Which of the crystals that contain nitrogen has the effective electron mass we want

The goal: among 10 crystals that contain nitrogen, find an effective electron mass of 0.248 mₑ. Within 0.020 mₑ is fine. The effective electron mass comes from PBE, run in GPAW 26.7.0, candidate by candidate. Structures first, then these numbers. The structures were relaxed with LDA. The table below shows the minimum direct gap for each candidate. We have these from earlier calculations.

\begin{tabular}{lr}
\hline
candidate & minimum direct gap (eV) \\
\hline
YGaBiN3 (P3m1) & 0.462 \\
InBN2 (P3m1) & 0.873 \\
AlGaIn4N6 (P3m1) & 0.373 \\
ScInN2 (P3m1) & 1.632 \\
YScGaN3 (P3m1) & 1.768 \\
ScAlInN3 (P3m1) & 2.285 \\
ScAl2GaN4 (P3m1) & 3.036 \\
ScAl2InN4 (P3m1) & 1.664 \\
AlGa2N3 (P3m1) & 2.606 \\
GaInN2 (P3m1) & 0.468 \\
\hline
\end{tabular}

Here is a useful trend. Among crystals that contain nitrogen, when the minimum direct gap is larger, the effective electron mass is mostly larger too. Earlier results show this. We follow it.

The first run is ScInN2 (P3m1), and it gives 0.212 mₑ. Below target. Next is YScGaN3, whose minimum direct gap is larger, at 1.768 eV. We get 0.349 mₑ. Too high. So next we want a smaller minimum direct gap. That's ScAl2InN4, at 1.664 eV. It gives 0.299 mₑ. That was three runs in total. Put the results next to the search rule and we get a window for the minimum direct gap, from 1.632 eV to 1.664 eV. None of the untried crystals fits in that window. The nearest value we saw was for ScInN2 (P3m1): 0.212 mₑ.